In this example we ask at which pressure the density of InTe (rock salt) reaches 6.7 g/cm³, within 0.1 g/cm³. We answer the question with calculations using PBE in VASP 6.6.1. It should be kept in mind that runs are possible at 0, 1.5, 3, 4.5 and 6 GPa and at no other settings.

Our starting point is 0 GPa, which gives 6.5 g/cm³. The current value is too low. From physics we expect the following: pressure raises the density. Following this, we continue with 3 GPa and obtain 6.9 g/cm³.

A straight line through the last two results reaches the target at about 1.5 GPa. The nearest available setting is 1.5 GPa, which gives 6.7 g/cm³. Since this value is close enough to the target of 6.7 g/cm³, the search is complete. It took three runs.